To identify which of 12 crystals that contain cobalt reaches a density of states near the Fermi level of 0.916 states/eV per atom, within 0.020 states/eV per atom, the candidates are calculated in turn with PBEsol in VASP 6.6.1.

The volume per atom of each candidate is known from earlier calculations and is listed below.

| candidate | volume per atom (Å³) |
|---|---|
| CoSb2 (Pnnm) | 19.6 |
| FeCo2Pd2 (R3m) | 12.5 |
| CoNiSbI (P3m1) | 17.6 |
| Co2Cu3Ag (Pm) | 12.0 |
| CoNi2Sn6 (Immm) | 19.5 |
| TiAl4Co2 (Cm) | 13.3 |
| Fe2CoNi (I4/mmm) | 10.8 |
| TiAlCoNi (Pmmm) | 12.2 |
| Co5NiSi3 (Amm2) | 10.9 |
| In2Co3Ni3C2 (P-4m2) | 11.0 |
| Fe2CoAu (Pmmm) | 12.6 |
| Mn2CoAu (P4/mmm) | 13.5 |

Earlier results for crystals that contain cobalt show that a larger volume per atom mostly goes with a lower density of states near the Fermi level. This is used to guide the choice.

For In2Co3Ni3C2, taken first, the density of states near the Fermi level is found to be 0.804 states/eV per atom. The result falls short of the target, and a candidate with a smaller volume per atom is therefore chosen, namely Fe2CoNi (10.8 Å³). It yields 1.161 states/eV per atom. This is too high, so a crystal with a larger volume per atom is taken next: Co5NiSi3, with 10.9 Å³. It gives 0.918 states/eV per atom. This crystal is therefore the one sought, and the search is ended.